**Biaxial strain in the (0001) plane as a handle on the minimum direct gap of ZnGeN2 (R-3m)**

The question here is which biaxial strain in the (0001) plane brings the minimum direct gap of ZnGeN2 (R-3m) to 0.760 eV, with a tolerance of 0.010 eV. The runs were done with PBE in CP2K. We can run the calculations at -2.4, -1.2, 0, +1.2 and +2.4 %, and at no other settings.

At -1.2 %, the first result is 0.928 eV.

The value is above the target. Since one run gives no direction, we try 0 % next, which gives 0.861 eV.

That moved toward the target but not far enough. The next run, at +1.2 %, gives 0.807 eV.

A linear estimate from the last two runs puts the target near +2.2 %. We run at +2.4 %, the closest setting available, and get 0.766 eV.

This meets the target of 0.760 eV within the tolerance, so no further runs are needed. In total the search took four runs.